## Finding a crystal with the right maximum gap near the Fermi level among antimony-doped crystals that contain germanium

The task is to find, among 11 antimony-doped crystals that contain germanium, a crystal with a maximum gap near the Fermi level of 0.37 eV, to within 0.07 eV, calculating one candidate at a time with LDA in VASP 6.6.1.

From earlier calculations we already know the change in volume per atom of each candidate, which is listed here:

| candidate | crystal structure | defect | change in volume (%) |
|---|---|---|---|
| Si3Ge3N8 | P-6 | Sb-doped, cell of 28 atoms | 4.01 |
| Si2GeO6 | C2 | Sb-doped, cell of 36 atoms | 3.72 |
| Si2GeN4 | R3m | Sb-doped, cell of 28 atoms | 3.89 |
| SiGeSn2O8 | C2/m | Sb-doped, cell of 36 atoms | 1.32 |
| Si5GeN8 | I-4 | Sb-doped, cell of 28 atoms | 4.79 |
| Si7Ge | R3m | Sb-doped, cell of 32 atoms | 1.20 |
| Si2GeSn3N8 | Pm | Sb-doped, cell of 28 atoms | 4.05 |
| SiGe | P3m1 | Sb-doped, cell of 24 atoms | 2.01 |
| SiGeO4 | P-42_1m | Sb-doped, cell of 24 atoms | 5.74 |
| SrLi2GeS4 | I-42m | Sb-doped, +0.8% biaxial strain in the (001) plane, cell of 32 atoms | 1.49 |
| GeSn3O8 | Immm | Sb-doped, cell of 24 atoms | 1.64 |

So, going by earlier results for antimony-doped crystals that contain germanium, a larger change in volume per atom mostly means a larger maximum gap near the Fermi level, and that is how the candidate is chosen.

We start with Sb-doped Si2GeN4, and its maximum gap near the Fermi level comes out as 1.98 eV.

The result is too high, so a crystal with a smaller change in volume per atom comes next: Sb-doped Si7Ge, with a change in volume per atom of 1.20 %. It gives 0.32 eV.

That matches the target of 0.37 eV, so this is the crystal the search was after.